We sought the biaxial strain in the plane normal to [001] at which the volume per atom of TaN (rock salt) reaches 10.66 Å³, within 0.02 Å³, using PBE calculations in the unnamed plane-wave code. Runs are available at -0.66, 0, +0.36 and +1.2 % and at no other settings.

Starting at 0 %, we obtain 10.77 Å³. The current value is too high. As stretching a crystal usually gives it more volume, the appropriate next setting is -0.66 %, and this yields 10.65 Å³. As this falls within the tolerance, the search stops, having taken two runs in total.